This section describes a search among 12 crystals that contain copper for one whose Fermi velocity equals 3.7 ×10⁵ m/s, within 0.2 ×10⁵ m/s. Each candidate is calculated individually with PBEsol in VASP.

Earlier calculations provide the mean nearest-neighbour distance for every candidate, as summarised in the following table.

```
candidate          mean nearest-neighbour distance (Å)
Co2Cu (I4/mmm)                                    2.32
NbAlCu2 (Heusler)                                 2.62
ZrCu2Pd (P4/mmm)                                  2.68
Li2CuPb (F-43m)                                   2.75
ThCu2 (P6/mmm)                                    2.68
NiCuRhRu (F-43m)                                  2.53
CrCuS2 (R3m)                                      2.26
InFeCuMo (P4mm)                                   2.53
TiGaCu2 (Heusler)                                 2.57
Fe2CuPd (P3m1)                                    2.56
ScTiCu2 (P4/mmm)                                  2.66
CuPt2Pb (Heusler)                                 2.77
```

For crystals that contain copper, previous results indicate that the Fermi velocity is mostly higher where the mean nearest-neighbour distance is larger. The next candidate is chosen on this basis.

1. The first calculation is carried out for CrCuS2 and yields a Fermi velocity of 3.4 ×10⁵ m/s.
2. This is too low, so a crystal with a larger mean nearest-neighbour distance is chosen next: Co2Cu, with a mean nearest-neighbour distance of 2.32 Å. It gives 2.6 ×10⁵ m/s.
3. The calculation for Co2Cu moves the result away from the target. Since this contradicts the rule of thumb, the mean nearest-neighbour distance cannot be the only relevant factor. The search proceeds with the remaining candidates. As the result is too low, a candidate with a larger mean nearest-neighbour distance is taken next. For NiCuRhRu (2.53 Å), the calculation gives 1.8 ×10⁵ m/s.
4. For NiCuRhRu, the value departs from the target rather than approaching it. This indicates that other factors besides the mean nearest-neighbour distance play a role. The search goes on. As the result is too low, a candidate with a larger mean nearest-neighbour distance is taken next. For ScTiCu2 (2.66 Å), the calculation gives 2.4 ×10⁵ m/s.
5. Being below the target, this result points to a crystal with a larger mean nearest-neighbour distance. Li2CuPb, whose mean nearest-neighbour distance is 2.75 Å, gives 10.1 ×10⁵ m/s.
6. As the result is too high, a candidate with a smaller mean nearest-neighbour distance is taken next. For ZrCu2Pd (2.68 Å), the calculation gives 3.6 ×10⁵ m/s.

With this result the search is complete after six runs. The crystal matches 3.7 ×10⁵ m/s within the tolerance.